The question was which of 10 crystals that contain zirconium had a band gap of 0.987 eV, within 0.060 eV. We calculated the band gap one candidate at a time, with r2SCAN in VASP. The crystal structures had been relaxed with PBE+D3(BJ) before these calculations. The mean atomic mass did not need calculating. It was known for all candidates, as follows.

| candidate | structure | mean atomic mass (u) |
|---|---|---|
| ZrAsBr | P3m1 | 82.02 |
| ZrTiSeS5 | Pm | 47.30 |
| Zr2TiSnTe8 | P2/m | 114.15 |
| Zr4Se3S5 | P3m1 | 63.51 |
| ZrGe2SnSe8 | Pmm2 | 82.25 |
| ZrHfNbS6 | P3m1 | 61.66 |
| ZrS2 | CdI2 type | 51.78 |
| Zr2Te3Se | P3m1 | 107.37 |
| ZrMoTeO8 | P3m1 | 40.25 |
| ZrTiSe2S2 | Pm | 60.19 |

Earlier results for crystals that contain zirconium showed a pattern. Those with a higher mean atomic mass mostly had a smaller band gap. This guided the choice.

1. The first candidate was ZrGe2SnSe8. Its band gap came out as 0.000 eV.
2. The result was below the target. We chose ZrHfNbS6, whose mean atomic mass was lower at 61.66 u. It gave 0.000 eV.
3. Below the target. A crystal with a lower mean atomic mass was needed. We took ZrMoTeO8 (40.25 u), which gave 3.697 eV.
4. We drew a straight line through the last two results. It reached the target at a mean atomic mass of about 55.94 u. The closest remaining candidate was ZrS2 (51.78 u). It gave 0.951 eV.

This was the one. It met the target of 0.987 eV, and the search ended after four runs.